Finding the pressure at which Ta3VSe10 (Amm2) reaches a target lattice parameter b

Calculations with PBEsol in VASP were used to determine the pressure at which Ta3VSe10 (Amm2) attains a lattice parameter b of 8.5652 Å, within 0.0080 Å. Within this study, runs can be made at 0, 0.5, 1 and 1.5 GPa and at no other setting.

We started at 1.5 GPa, which gives 8.4613 Å.
At this stage the result was too low. It is known that pressure usually shortens the lattice parameters, so 1 GPa was chosen next, giving 8.5155 Å.
At 0.5 GPa, the setting closest to the linear estimate of 0.54 GPa, the result is 8.5698 Å.
This meets the target: at 0.5 GPa, the value is 8.5698 Å, after three runs in total.